It is asked at which strain along [100] under uniaxial stress the density of As4TeSeS4 (Imm2) reaches 3.84 g/cm³, within 0.01 g/cm³. The question is answered by calculations with r2SCAN+D3(BJ) in VASP. The settings open to calculation are restricted to -3, -1.5, 0, +1.5 and +3 %.

A value of 3.78 g/cm³ results from the first run, at −1.5 %. Because the current result is too low and stretching a crystal usually lowers its density, the search proceeds to −3 %. The value found there is 3.84 g/cm³. This is within the tolerance, and the search ends.